# Setting biaxial strain in the (001) plane for a target density in GaB2As3 (Imm2)

Which biaxial strain in the (001) plane gives GaB2As3 (Imm2) a density of 5.142 g/cm³? The tolerance is 0.005 g/cm³. Runs with PET-OMat-S in UPET settle this. The permitted settings are -0.5, 0, +0.5 and +1 %. Runs at other settings are not possible.

The search starts at -0.5 %. The value there is 5.244 g/cm³. The value so far is too high. It is known that stretching a crystal usually lowers its density. The next setting is chosen on the side this points to. That setting is 0 %. It gives 5.210 g/cm³. Drawing a straight line through the last two results gives about +1.00 %. The closest setting available is +1 %. It yields 5.141 g/cm³. This is close enough to the target. No further runs are needed.